This section searches 9 crystals of the NiAs type for one with a volume per atom of 13.01 Å³, to within 0.50 Å³. Candidates are calculated one at a time with SevenNet-0 in SevenNet. The following table gives the mean atomic mass of each candidate, which is known beforehand.

| candidate | mean atomic mass (u) |
|---|---|
| PdSb | 114 |
| CoTe | 93 |
| MnP | 43 |
| VAs | 63 |
| TiTe | 88 |
| MgTe | 76 |
| GeTe | 100 |
| LaAs | 107 |
| HfS | 105 |

The choice was guided by a trend seen in earlier results for crystals of the NiAs type, namely that a higher mean atomic mass mostly comes with a larger volume per atom.

Starting with HfS, the calculated volume per atom is 17.05 Å³.

This is too high, so a crystal with a lower mean atomic mass is tried next: TiTe, whose mean atomic mass is 88 u. It gives 21.53 Å³.

The calculation for TiTe departs from the expected trend and moves away from the target. This indicates that other factors besides the mean atomic mass play a part. The search continues with the remaining candidates. With the result too high, VAs is chosen next for its lower mean atomic mass of 63 u. It gives 15.42 Å³.

As this is above the target, the next candidate is MnP, whose mean atomic mass of 43 u is lower. Its calculation yields 13.30 Å³.

The search is complete with MnP, which reaches 13.30 Å³ and so meets the target of 13.01 Å³ after four runs.